## GaBN2 (P3m1) with the thickness of a film with (11-20) faces varied to match a required band gap

Using LDA in GPAW, we searched for the thickness of a film with (11-20) faces at which the band gap of GaBN2 (P3m1) equalled 1.4 eV within 0.1 eV. The structures used here had first been relaxed with a different method, r2SCAN. Only 4.3, 5.7, 7.2 and 8.6 Å were open to calculation, so the answer had to be chosen from among these values.

The first run, at 7.2 Å, gave 2.0 eV. Too high, but one run alone did not reveal which way to move. A run at 4.3 Å followed and gave 1.4 eV. This was within the tolerance of the target, and the search ended after two runs.